Calculations with HSE06@PBE, run in GPAW 26.7.0, are used to find the biaxial strain in the (0001) plane that brings the band gap of SiC (P6_3mc) to 2.982 eV, allowing 0.020 eV either way. Before any of these values were calculated, the structures were relaxed using PBEsol. The calculations can only be run at a fixed set of settings, however: -3.6, -2.4, -1.2 and 0 %.

The opening run is made at -3.6 % and returns 2.836 eV. The search began at an extreme setting, and the result came out too low. That leaves settings on one side only. Trying -1.2 % next gives 3.083 eV. A linear estimate from the last two runs points to roughly -2.2 %, so the next run is at -2.4 %, the nearest available, giving 2.970 eV. This falls within the tolerance of the target, and the search ends after three runs.